Which pressure gives Li2AuSn (F-43m) the wanted Fermi velocity

At which pressure does the Fermi velocity of Li2AuSn (F-43m) reach 10.87 ×10⁵ m/s, within 0.02 ×10⁵ m/s? We answer this with PBEsol calculations in VASP. The choice of settings is limited to 0, 1.5, 3, 4.5 and 6 GPa.

A first run at 0 GPa returns 10.62 ×10⁵ m/s. The first result, taken at an end of the range, was too low. This leaves only one direction open. Running with 1.5 GPa gives 10.75 ×10⁵ m/s.

Fitting a straight line to the last two results puts the target near 2.9 GPa. The run at 3 GPa, the nearest setting, gives 10.87 ×10⁵ m/s. This meets the target of 10.87 ×10⁵ m/s within the tolerance, and the search stops.